## Search for the biaxial strain in the (0001) plane that gives WMoSeS3 (P3m1) a target band gap

At which biaxial strain in the (0001) plane does WMoSeS3 (P3m1) have a band gap of 1.70 eV? A deviation of up to 0.01 eV is accepted. The search uses PBE0@PBE calculations run in GPAW. The crystal structures had been relaxed with PBE+D3(BJ) before these calculations. Calculations can be performed at -1, 0, +1 and +2 % and at no other setting.

The first setting is 0 %. It yields 1.86 eV. This value is too high. One run does not show which way to go. A second run is therefore made at -1 %. It gives 1.89 eV.

The last change made things worse. The next setting, +1 %, lies in the opposite direction. It gives 1.85 eV. The result moved toward the target but did not reach it. So the search continues to +2 %. It gives 1.70 eV. The target of 1.70 eV is met within the tolerance. The search stops here.